At what pressure does CsLaCl4 (R-3m) have a minimum direct gap of 4.467 eV, within 0.010 eV? This is determined by calculation, using PBEsol in VASP. Runs are limited to 0, 1.5, 3, 4.5 and 6 GPa, and no intermediate settings are available.

Starting at 0 GPa, the value obtained is 4.288 eV. The first result, taken at the end of the range, falls short of the target. That leaves settings on one side only, and 1.5 GPa is tried next, giving 4.386 eV.

Drawing a straight line through the two most recent results puts the target near 2.7 GPa. At 3 GPa, the closest available setting, the result is 4.464 eV. The result is within tolerance of the target of 4.467 eV, and the search closes here.